The question considered is which strain along [110] under uniaxial stress brings the volume per atom of Ni (fcc) to 10.80 Å³, with a tolerance of 0.01 Å³. It is answered by PBE calculations in SIESTA 5.4.2. Calculations are available only at the following settings: -2.25, -1.5, -0.75 and 0 %.

The run at 0 %, the first of the series, gives 10.84 Å³. As stretching a crystal usually gives it more volume, and the value obtained so far was too high, the search continued with -1.5 %. The result was 10.77 Å³. From the last two points, a linear estimate puts the target at roughly -0.86 %. The nearest setting is -0.75 %, where the result is 10.81 Å³. The result is close enough to 10.80 Å³, so no further runs are needed. The search took three runs.